## Matching a target volume per atom within crystals that contain rhodium

One candidate at a time, RPBE runs in Quantum ESPRESSO look for a crystal among 9 crystals that contain rhodium with a volume per atom of 17.565 Å³, within 0.080 Å³. The mean atomic mass of each candidate is already known:

| candidate | mean atomic mass (u) |
|---|---|
| Al3RhRu2 (P-3m1) | 64 |
| AlRh (CsCl type) | 65 |
| MgRh (CsCl type) | 64 |
| Al3Ni2Rh (P-3m1) | 50 |
| Al2RhRu (P4/mmm) | 64 |
| FeRh (CsCl type) | 79 |
| Al2RhIr (P4/mmm) | 87 |
| Al2CuRh (P4/mmm) | 55 |
| InRh (CsCl type) | 109 |

Among crystals that contain rhodium, those whose mean atomic mass is higher have mostly shown a larger volume per atom in earlier results. The search uses this as a guide. AlRh comes first. Its volume per atom is 13.684 Å³. Since the result falls short of the target, the next candidate is chosen with a higher mean atomic mass. This is InRh, with a mean atomic mass of 109 u, and its calculation yields 17.522 Å³. This is the crystal that was wanted, and the search ends.